# The density of crystals that contain nitrogen: looking for a match

The task is to find, among 13 crystals that contain nitrogen, a crystal with a density of 8.384 g/cm³ give or take 0.200 g/cm³. We work through the candidates one by one, using LDA in SIESTA. For every candidate, the mean atomic mass is known in advance and listed below.

\begin{tabular}{lrr}
\hline
candidate & structure & mean atomic mass (u) \\
\hline
Zr4CN & P2/c & 65 \\
Ga5As3N2 & Imm2 & 60 \\
Ti2NbN3 & I4/mmm & 38 \\
AlB2N3 & Cc & 15 \\
InAuIN & R3m & 113 \\
In3BN4 & P3m1 & 51 \\
ScInN2 & R-3m & 47 \\
ScAl3N4 & Cm & 23 \\
Pt2NCl & P-4m2 & 110 \\
GaBPN & P3m1 & 31 \\
YSc3In2P3N3 & C2/m & 49 \\
ZrTiN2 & R3m & 42 \\
AlGa5As2N4 & Cm & 48 \\
\hline
\end{tabular}

Among crystals that contain nitrogen, a higher mean atomic mass usually goes with a higher density, according to earlier results. This helps us decide which candidate to try next. We begin with YSc3In2P3N3, which gives 4.846 g/cm³. We are too low, which points to a crystal with a higher mean atomic mass. With 110 u, Pt2NCl fits, and it gives 12.453 g/cm³. The result is above the target. We therefore move to a lower mean atomic mass and try Zr4CN (65 u), which gives 6.684 g/cm³. At this point the search has run out of candidates. Based on what we have computed and on the rule we followed, a crystal with a mean atomic mass between 65 u and 110 u is what we need, yet no untried candidate has one. Of everything computed in three runs, Zr4CN came closest with 6.684 g/cm³.